Adjustment of pressure toward a set mean nearest-neighbour distance for Nb3Co2NiRu6 (Pmm2)

The mean nearest-neighbour distance of Nb3Co2NiRu6 (Pmm2) was to be brought to 2.655 Å, within 0.002 Å, by choosing the pressure. Each run used PBE in SIESTA. Runs were possible only at 0, 4, 8 and 12 GPa.

A first calculation at 12 GPa returned 2.632 Å. The last value came out too low. As pressure usually brings the atoms closer together, the appropriate side was clear, and 4 GPa produced 2.656 Å. The tolerance was met at this point, and the search for 2.655 Å was complete.